Calculations at the r2SCAN level with VASP 6.6.1 were used to find the strain along [1-100] under uniaxial stress for which the volume per atom of TiSiC2 (P3m1) equals 11.67 Å³ to within 0.01 Å³. The available settings are restricted to -1, 0, +1 and +2 %.

The search was started at -1 %, where 11.62 Å³ was found. The value obtained so far was too low. Since stretching a crystal usually gives it more volume, the search moved to +1 %, which gave 11.71 Å³. From a straight line through the two most recent points, the target is expected at about +0.1 %. The run at 0 %, the nearest available setting, yielded 11.67 Å³. The deviation from the target of 11.67 Å³ is smaller than the tolerance, and the search was stopped at this point.